Among 10 crystals that contain antimony, which reaches a Young's modulus of 58.23 GPa to within 1.00 GPa? Calculations with UPET at the PET-OMat-S level, one crystal at a time, decide it. The table lists the mean nearest-neighbour distance of each candidate, taken from earlier calculations.

| candidate | structure | mean nearest-neighbour distance (Å) |
|---|---|---|
| Ga5SbAs4 | R3m | 2.5058 |
| Al2GaSbAs2 | I-4m2 | 2.5347 |
| InBSbN | P3m1 | 1.9066 |
| BaSrMg4Sb4 | P2/m | 3.0113 |
| Al2GaInSb4 | P-42m | 2.7266 |
| LaSmSb2Te2 | P4mm | 3.1859 |
| Ga3In3Sb2P4 | P3m1 | 2.5385 |
| AlGaIn2BSb5 | C2 | 2.5561 |
| Zn2Ge2Sb3P | C2 | 2.4950 |
| GaIn2SbN2 | Imm2 | 2.1816 |

Earlier results show that, for crystals that contain antimony, the Young's modulus is mostly lower when the mean nearest-neighbour distance is larger. This guides which candidate comes next.

For LaSmSb2Te2, the first candidate, the result is 42.88 GPa. Since the value is too low, we pick BaSrMg4Sb4 with its smaller mean nearest-neighbour distance (3.0113 Å) and obtain 58.86 GPa. This lies close enough to the target of 58.23 GPa, which makes this crystal the answer.